We search for the biaxial strain in the (001) plane at which the volume per atom of SnSeS (Cm) reaches 24.085 Å³ within 0.060 Å³, using r2SCAN+D3(BJ) calculations in VASP. The available settings are limited to -2, -1, 0, +1 and +2 %.

A first run at +2 % gives a value of 25.340 Å³. So far the result is too high. From physics, stretching a crystal usually gives it more volume. This points to +1 %, and the run gives 25.047 Å³. The last two runs define a straight line that meets the target at about -2.3 %. We therefore calculate at -2 %, the nearest option, which gives 24.056 Å³. This satisfies the tolerance, and the search concludes.

The table that follows gives each run described above, in chronological order.

```
strain (%),volume per atom (Å³)
2,25.340
1,25.047
-2,24.056
```